Calculations with GPAW 26.7.0, using PBE, are performed candidate by candidate in order to find which of 10 crystals of space group R-3c has a density of states near the Fermi level of 0.44 states/eV per atom, within 0.03 states/eV per atom. All structures had been relaxed beforehand at the PBEsol level. The mean atomic mass is already known for every candidate and is listed in the following table.

| candidate | mean atomic mass (u) |
|---|---|
| NiAsO3 | 36.3 |
| Au2I3 | 154.9 |
| NiSbO3 | 45.7 |
| Li2I3 | 78.9 |
| K2Br3 | 63.6 |
| NaMoO3 | 33.4 |
| YNiO3 | 39.1 |
| Zr3N2 | 60.3 |
| Ag2I3 | 119.3 |
| WF3 | 60.2 |

For crystals of space group R-3c, previous results indicate that the density of states near the Fermi level tends to be higher when the mean atomic mass is higher. This tendency informs which candidate is tried.

For YNiO3, the first crystal calculated, the density of states near the Fermi level is 0.39 states/eV per atom. Being too low, the result points towards a higher mean atomic mass. The choice falls on NiSbO3 (45.7 u), which gives 0.45 states/eV per atom. The result agrees with the target of 0.44 states/eV per atom to within the tolerance, so this crystal is the one required.